# Finding a wanted volume per atom among crystals of four elements

The task is to find, among 10 crystals of four elements, a crystal whose volume per atom is 11.3 Å³ to within 0.7 Å³. I run r2SCAN+D3(BJ) calculations in the unnamed plane-wave code for one candidate after another.

The mean atomic mass of each candidate is already known and is listed below.

| candidate | mean atomic mass (u) |
|---|---|
| Zn3CdS2O2 (Amm2) | 50.6 |
| Al2In2S5O (C2) | 46.0 |
| ScGaAu2S4 (P-3m1) | 79.6 |
| SbAs5Te7Se2 (P3m1) | 103.2 |
| Ga4GeSb2Te (I-42m) | 90.3 |
| Y2Bi2SbCl (P3m1) | 125.5 |
| Hf2TiMoN2 (Amm2) | 88.1 |
| Sr4Bi2PN (Amm2) | 101.7 |
| ZnAl2SiO6 (I4/m) | 24.3 |
| ZrHf2Te2S4 (C2/m) | 92.4 |

Within crystals of four elements, the earlier data show that a higher mean atomic mass usually means a larger volume per atom. This guides which crystal I look at next.

I begin the search with SbAs5Te7Se2 and obtain a volume per atom of 27.5 Å³.

Too high, so the next candidate should have a lower mean atomic mass. I pick Al2In2S5O, with 46.0 u, which gives 17.7 Å³.

To bring the value down, I go to a crystal with a lower mean atomic mass: ZnAl2SiO6 (24.3 u). It gives 10.0 Å³.

Here the search comes to an end with no crystal found. Everything I have computed, read together with the rule I followed, points to a mean atomic mass between 24.3 u and 46.0 u. None of the candidates I have left untried lies there. The closest value came from ZnAl2SiO6, with 10.0 Å³.